### Searching films with (10-10) faces that contain arsenic for a given ionisation energy

Among 12 films with (10-10) faces that contain arsenic, one is wanted with an ionisation energy of 5.35 eV, give or take 0.04 eV. The ionisation energy comes from PBEsol calculations in the unnamed code, run for one candidate at a time.

For each candidate, the band gap is known from earlier calculations:

```
candidate               crystal structure                     film  band gap (eV)
In6SbAs2P3(10-10)                    P31m                   19.2 Å           0.51
Al2Ga2In2As3P3(10-10)                   –    7 Å, P at the surface           1.16
Al3In3SbAs3P2(10-10)                 P31m                   12.4 Å           1.08
In6SbAs3P2(10-10)                    P31m                   12.9 Å           0.83
GaAs(10-10)                      wurtzite                   13.8 Å           0.84
AlAs(10-10)                      wurtzite                   13.9 Å           1.41
Al4SbAs3(10-10)                         –  14 Å, Sb at the surface           0.62
Al2Ga2In2Sb3As3(10-10)                  –   7 Å, Sb at the surface           0.15
Zn6As3BrCl2(10-10)                   P31m                   18.5 Å           0.22
InAs(10-10)                      wurtzite                   14.9 Å           0.41
Al4As3N(10-10)                          –   14 Å, N at the surface           0.91
Al4As3P(10-10)                          –   14 Å, P at the surface           1.51
```

The choice here is guided by earlier results for films with (10-10) faces that contain arsenic, where a larger band gap has mostly come with a higher ionisation energy.

The first candidate is GaAs(10-10), and its ionisation energy comes out as 4.87 eV.

The value falls short, so the search turns to AlAs(10-10), whose band gap is larger at 1.41 eV. Its result is 5.36 eV.

That matches 5.35 eV within the tolerance, so this crystal is the one sought, found after two runs.